## Determination of the biaxial strain in the (001) plane that sets the volume per atom of Ti4Ni3P8 (P-4m2)

For Ti4Ni3P8 (P-4m2), the biaxial strain in the (001) plane is varied until the volume per atom equals 13.52 Å³ within 0.02 Å³. Each run uses PBE in VASP 6.6.1. Only the settings -2.4, -1.6, -0.8 and 0 % are accessible to the calculations.

At 0 %, the first calculation yields 13.63 Å³.

The current value is too high. Since stretching a crystal usually gives it more volume, the next run moves to -1.6 %, which gives 13.40 Å³.

Fitting a straight line to the last two results puts the target near -0.77 %. The run is made at -0.8 %, the nearest available setting, and gives 13.51 Å³.

This is within the tolerance of the target, and the search stops after three runs.